Identification of a crystal with a target Young's modulus among crystals that contain indium

A crystal with a Young's modulus of 69.55 GPa, within 7.00 GPa, was searched for among 10 crystals that contain indium. To this end, the Young's modulus was computed with MACE 0.3.16, using MACE-MPA-0+D3(BJ), for one candidate at a time. The mean nearest-neighbour distance of each candidate, as known from earlier calculations, is listed in the following table.

| candidate | mean nearest-neighbour distance (Å) |
|---|---|
| AlGaIn2Se2S2 (Pm) | 2.476 |
| Y2Al2InN5 (R3m) | 2.229 |
| Y2AlInN4 (R3m) | 2.279 |
| YGaInN3 (Cm) | 2.050 |
| GaInAs2 (P3m1) | 2.511 |
| GaIn5As3P3 (Pm) | 2.529 |
| LaSc4InN6 (C2/m) | 2.209 |
| InSb3Te4Se2 (Cm) | 2.885 |
| Lu2GaInO6 (R3) | 2.072 |
| GaInCu2O4 (P2/m) | 1.908 |

For crystals that contain indium, earlier results indicate that the Young's modulus is mostly lower when the mean nearest-neighbour distance is larger. This relation was applied in selecting the candidates.

Initially, Y2AlInN4 was calculated, and its Young's modulus was found to be 232.33 GPa. The value being above the target, the next candidate was InSb3Te4Se2, which has a larger mean nearest-neighbour distance (2.885 Å). It gave 36.39 GPa. As the value was too low, GaIn5As3P3 was taken next because of its smaller mean nearest-neighbour distance of 2.529 Å. A value of 67.06 GPa was obtained. This crystal matches the target of 69.55 GPa within the tolerance and was accordingly taken as the result of the search.